Identification of a crystal of prescribed maximum zone-centre phonon frequency without LO shift among crystals that contain lanthanum

Among 13 crystals that contain lanthanum, a crystal with a maximum zone-centre phonon frequency without LO shift of 548.49 cm⁻¹ (tolerance 20.00 cm⁻¹) is sought. Candidates are calculated one after the other with MACE-MPA-0+D3(BJ) using MACE 0.3.16. For each candidate, the mean nearest-neighbour distance from earlier calculations is given in the table below.

\begin{tabular}{lrr}
\hline
candidate & structure & mean nearest-neighbour distance (Å) \\
\hline
LaZrNO2 & Pmma & 2.14 \\
LaYAl2O6 & Imm2 & 1.99 \\
Ba2LaTaO6 & R-3 & 2.20 \\
LaLuSc2O6 & R3 & 2.11 \\
NaLaSn2O6 & Fm-3m & 2.19 \\
La2YCu3O6 & C2/m & 1.95 \\
K2LaAlTe4 & C2/m & 3.06 \\
LaSc3S6 & Imm2 & 2.53 \\
LaAlO3 & cubic perovskite & 2.05 \\
LaScO3 & I4/mcm & 2.15 \\
La5LuO9 & P3m1 & 2.37 \\
LaScAl2O6 & R32 & 1.96 \\
LaScSi2O7 & C2 & 1.74 \\
\hline
\end{tabular}

Earlier results for crystals that contain lanthanum show that a larger mean nearest-neighbour distance mostly goes with a lower maximum zone-centre phonon frequency without LO shift. This is used to guide the choice of candidates.

The first crystal calculated is NaLaSn2O6, with a maximum zone-centre phonon frequency without LO shift of 837.75 cm⁻¹.

The value exceeds the target. Next, LaSc3S6 is chosen for its larger mean nearest-neighbour distance (2.53 Å), and 377.53 cm⁻¹ is obtained.

A straight line through the last two results puts the target at a mean nearest-neighbour distance of about 2.40 Å. Of the candidates left, La5LuO9 comes nearest, at 2.37 Å. It gives 525.68 cm⁻¹.

A straight line through the last two results puts the target at a mean nearest-neighbour distance of about 2.35 Å. Of the remaining candidates, Ba2LaTaO6 comes nearest (2.20 Å) and gives 755.07 cm⁻¹.

On the basis of the results obtained and the rule by which the search was guided, the wanted crystal is expected to have a mean nearest-neighbour distance between 2.20 Å and 2.37 Å. No untried candidate falls within this range, and the search is therefore closed without a match. The closest result, 525.68 cm⁻¹, was obtained for La5LuO9.